**Adjustment of pressure to set the lattice parameter b of HfW3Mo2N6 (C2/m)**

The pressure at which HfW3Mo2N6 (C2/m) has a lattice parameter b of 2.880 Å (tolerance 0.002 Å) is determined from a series of SevenNet-l3i5 calculations with SevenNet. Calculations are available only at 0, 2, 4 and 6 GPa.

At 2 GPa, the calculation yields 2.877 Å.

It is known that pressure usually shortens the lattice parameters. As the value so far is too low, the search continued with 0 GPa. The result was 2.885 Å.

No setting meets the tolerance. The neighbouring settings 0 GPa and 2 GPa bracket the target 2.880 Å, but neither result is close enough. The closest is 2 GPa, with 2.877 Å. Linear interpolation between the two results reaches the target at about 1.2 GPa.